We want to know at which strain along [100] under uniaxial stress the band gap of W3MoS8 (Imm2) comes to 1.712 eV, give or take 0.006 eV. The calculations were done with GFN1-xTB in tblite 0.8.0. The structures used here come from an earlier relaxation with r2SCAN+D3(BJ), not with the method used for these values. Keep in mind that we can run it at -1.5, -1, -0.5 and 0 %, and at no other setting.

The first run, at -1 %, gave 1.695 eV. That is too low, and from one run alone it isn't clear which way to go, so the second run was at -1.5 %. It gave 1.724 eV. The closest result comes from -1.5 %, at 1.724 eV, and it still lies outside the tolerance. The target of 1.712 eV sits between the results for -1.5 % and -1 %, two neighbouring settings, and a straight line between those results would reach it at about -1.29 %.